### Search among crystals of four elements for a target formation energy

The aim of this search is a formation energy of -2.7962 eV/atom within 0.1000 eV/atom among 13 crystals of four elements. The formation energy of each candidate was calculated individually with LDA in VASP.

Earlier calculations provide the volume per atom for each candidate, as listed in the following table.

| candidate | volume per atom (Å³) |
|---|---|
| MgZn3CdS5 (R3m) | 20.311 |
| GeSnSeS3 (C2/m) | 21.358 |
| GaInTeSe (P-6m2) | 28.457 |
| TaNb2WO8 (Cmm2) | 11.490 |
| ScHf2NbO8 (Cmm2) | 11.805 |
| Ba2AgAuBi2 (P-6m2) | 30.673 |
| SrLaAuSi3 (Amm2) | 21.915 |
| Cu3Ag2PdSn2 (Pm) | 15.142 |
| BaNaTa2O6 (P4/mmm) | 12.706 |
| Ca2TaSbO6 (I4/m) | 13.150 |
| BiSb3Te4S2 (Cm) | 28.694 |
| SnGeSiC (Cm) | 17.775 |
| AlGa2In3P6 (Cm) | 22.237 |

To choose among the candidates, I relied on earlier results for crystals of four elements: in these, the formation energy is mostly higher where the volume per atom is larger.

1. The formation energy of SrLaAuSi3, the first candidate, is -0.7124 eV/atom.
2. Because this is too high, I picked ScHf2NbO8 next, with a smaller volume per atom (11.805 Å³). The calculation yields -3.6970 eV/atom.
3. Drawing a straight line through the two most recent results gives a volume per atom of roughly 14.856 Å³. I therefore calculated Cu3Ag2PdSn2 (15.142 Å³), the nearest candidate left, and obtained -0.0884 eV/atom.
4. A straight line through the last two results puts the target at a volume per atom of about 12.638 Å³. Of the remaining candidates, BaNaTa2O6 comes nearest (12.706 Å³), and it gives -3.1818 eV/atom.
5. Linearly, the last two results suggest a volume per atom of roughly 13.010 Å³. The nearest remaining candidate, Ca2TaSbO6 (13.150 Å³), gives -2.8216 eV/atom.

With this result, the crystal meets the target value -2.7962 eV/atom, and no further candidates were needed.